## Finding the strain along [001] under uniaxial stress at which MgGeO3 (Pnma) reaches a target volume per atom

This section seeks the strain along [001] under uniaxial stress that brings the volume per atom of MgGeO3 (Pnma) to 9.464 Å³, within 0.010 Å³. The calculations are done with rigid-ion Morse in LAMMPS. Only the settings -3, -1.5, 0, +1.5 and +3 % were available for the runs.

First, 0 % is tried, giving 9.394 Å³. It is known that stretching a crystal usually gives it more volume. With the present value too low, the next run therefore uses +1.5 %, which yields 9.465 Å³. Since this result is close enough to the target of 9.464 Å³, the search ends.